## Biaxial strain in the (11-20) plane as a route to a target strain normal to the plane in ZrCo2Si6 (P-3m1)

At what biaxial strain in the (11-20) plane does the strain normal to the plane of ZrCo2Si6 (P-3m1) reach 1.003 % within 0.200 %? Runs with PBE in VASP 6.6.1 settle this. Calculations are available only at -2, -1, +1 and +2 %, so the answer must be chosen from these settings.

The first run, at +1 %, gives -0.869 %. The value so far is too low. Since a crystal that is stretched in a plane usually gets thinner across it, the next run uses -2 %, which gives 1.840 %.

The last two points, joined by a straight line, meet the target at roughly -1.1 %. The closest available setting is -1 %, with a result of 0.920 %. The target of 1.003 % is thereby reached within the tolerance, after three runs in total.